Search over biaxial strain in the (0001) plane for a chosen volume per atom of TiAl3C3 (P6_3/mmc)

Goal: find the biaxial strain in the (0001) plane that brings the volume per atom of TiAl3C3 (P6_3/mmc) to 10.896 Å³, give or take 0.030 Å³. Method: MACE-MPA-0, code: MACE 0.3.16. Calculations can be done at -2, -1, 0, +1 and +2 %, and at no other setting.

We start at 0 % and get 11.060 Å³. Our last value was too high, and since stretching a crystal usually gives it more volume, we know where to look next. The run at -2 % gives 10.769 Å³. A straight line through the last two runs reaches the target at about -1.1 %. The nearest setting we can use is -1 %, and it gives 10.915 Å³. That is close enough to 10.896 Å³ to count, so the search ends after three runs.